The goal here is to find the biaxial strain in the (10-10) plane at which GaCuO2 (R-3m) has a density of 6.388 g/cm³, within 0.006 g/cm³. We answer this with LDA, using SIESTA 5.4.2. Keep in mind that the settings are fixed in advance. Only -0.5, 0, +0.5 and +1 % can be used.

The search begins with a run at 0 %, which gives 6.461 g/cm³. At this point the value is too high. It is known that stretching a crystal usually lowers its density, so the search moves to +0.5 %. The result there is 6.424 g/cm³. If we draw a straight line through the last two results, it meets the target at roughly +0.99 %. We use the closest setting, +1 %, and obtain 6.385 g/cm³. That is close enough to 6.388 g/cm³, and no further runs are needed.